This search went through 14 crystals that contain tellurium to find one with a transverse speed of sound of 1.737 km/s, within 0.030 km/s, with the transverse speed of sound obtained for each candidate in turn from PET-OMAD-S calculations in UPET 0.3.1. The table below gives the volume per atom for each candidate, taken from calculations made earlier.

```
candidate    structure  volume per atom (Å³)
ZnCuAgSnTe4       Ama2                  29.7
HgZnTe2          P-4m2                  31.2
NbCu3Te4         I-42m                  26.4
Zn4TeO3          P-43m                  14.9
Pb2TeS          P4/mmm                  30.0
Pb2TeS            R-3m                  29.4
Cd4TeS3          P-43m                  26.9
MgCd2Te3          P3m1                  33.9
ZnBeHgTe3         P3m1                  28.0
CdHgTeSe          Pmm2                  31.4
HgTe         rock salt                  27.0
Zn5TeSe4          Imm2                  23.4
ZnCdTeSe          Pmm2                  28.0
Zn3CdTeSe2S         Cm                  24.3
```

For crystals that contain tellurium, earlier results had shown that the volume per atom and the transverse speed of sound mostly moved in opposite directions, with a larger volume per atom giving a lower transverse speed of sound. We relied on this when choosing.

First, ZnBeHgTe3 was calculated, giving a transverse speed of sound of 1.656 km/s. The result was below the target, and we moved to a smaller volume per atom with Cd4TeS3 (26.9 Å³), which gave 1.746 km/s. That result matched 1.737 km/s within the tolerance, so the search stopped after two runs.